# Finding the biaxial strain in the (001) plane that gives Hf4ZnSn (C2/m) a chosen volume per atom

For Hf4ZnSn (C2/m), we searched for the biaxial strain in the (001) plane at which the volume per atom equals 20.4 Å³ to within 0.1 Å³, using PET-OMat-S as implemented in UPET 0.3.1. The setting can take only the values -3, -1.5, 0, +1.5 and +3 %, and no other values were available for the calculations.

The search begins at 0 %, with a result of 21.0 Å³.

Our value is too high. We know that stretching a crystal usually gives it more volume, so the next setting to try is −3 %, and it yields 20.4 Å³. The result falls within the tolerance, which completes the search after two runs.